MoSi2 (I4/mmm): finding the biaxial strain in the (001) plane that gives a chosen density

The question here is at which biaxial strain in the (001) plane the density of MoSi2 (I4/mmm) reaches 6.090 g/cm³, within 0.020 g/cm³. We answer it with PBEsol calculations in GPAW. We were able to run the calculations at -2.4, -1.2, 0, +1.2 and +2.4 %, and at no other settings.

A first calculation at 0 % gives a value of 6.324 g/cm³. Because stretching a crystal usually lowers its density, a result that is too high tells us which side of the range to try next. We therefore choose +1.2 % and obtain 6.202 g/cm³. Drawing a straight line through the two most recent points gives roughly +2.3 % for the target. The closest setting we can use is +2.4 %, and it yields 6.080 g/cm³. This lies within the tolerance, which completes the search.